Which of these 14 crystals that contain indium has an effective electron mass of 0.986 mₑ, give or take 0.040 mₑ? We go through them one by one, computing the effective electron mass with revTPSS in VASP 6.6.1. The crystal structures were relaxed beforehand with r2SCAN, and these calculations start from those structures.

The earlier calculations give us the band gap of every candidate, as the table shows:

| candidate | structure | band gap (eV) |
|---|---|---|
| ScInCu2O4 | P2/m | 1.35 |
| LaIn4Bi3O12 | Pm | 2.86 |
| ScGaIn2N4 | C2/m | 0.79 |
| ZnIn4CdS8 | F-43m | 1.36 |
| In4BrCl3 | Cm | 1.13 |
| In3AsP2 | Imm2 | 0.36 |
| InBr3 | R-3c | 1.34 |
| Zr2InAgO6 | I-42m | 1.05 |
| Ga4In4As3P5 | Amm2 | 0.68 |
| AlInCu2O4 | P2/m | 1.06 |
| ScAlIn2N4 | C2/m | 1.46 |
| LaIn2BiO6 | Pmn2_1 | 2.91 |
| Ga4In4AsP7 | Pm | 0.98 |
| Al2Ga3InAs6 | Cm | 0.72 |

Among earlier results for crystals that contain indium, those with a larger band gap mostly have a larger effective electron mass, so that is what guides the choice here. The first calculation is for In4BrCl3, and the result is 0.273 mₑ. Since that is too low, LaIn4Bi3O12, with a larger band gap of 2.86 eV, is next. Result: 0.961 mₑ. So this is the crystal we were looking for.